## Finding the pressure at which ScN (rock salt) reaches a target minimum direct gap

For ScN (rock salt), we look for the pressure that brings the minimum direct gap to 1.186 eV, within 0.007 eV. The runs are done with rSCAN in VASP. Runs can only be done at 0, 5, 10 and 15 GPa. Nothing in between is available.

We start at 15 GPa and obtain 1.142 eV. Run 1 was at an end of the available range. The value was too low. The search continues on the one remaining side. Setting 10 GPa gives 1.190 eV.

That is close enough to the target of 1.186 eV, so the search stops here after two runs. Linear interpolation between the runs places an exact 1.186 eV near 10.42 GPa.